The strain along [010] under uniaxial stress is sought at which Co4NiSi10 (C2/m) has a volume per atom of 12.750 Å³, within 0.006 Å³, using calculations with PET-OMat-S in UPET 0.3.1. Runs could be performed at -3.6, -2.4, -1.2 and 0 % and at no other settings.

Starting at 0 %, the result is 12.840 Å³.

The result is too high, and because stretching a crystal usually gives it more volume, the search moves to -1.2 %, where the value is 12.790 Å³.

A linear estimate from the last two runs puts the target near -2.2 %. The closest setting available is -2.4 %, which gives 12.753 Å³.

This falls within the tolerance, which concludes the search.

All runs are collected in the table below, in chronological order.

| strain (%) | volume per atom (Å³) |
|---|---|
| 0 | 12.840 |
| -1.2 | 12.790 |
| -2.4 | 12.753 |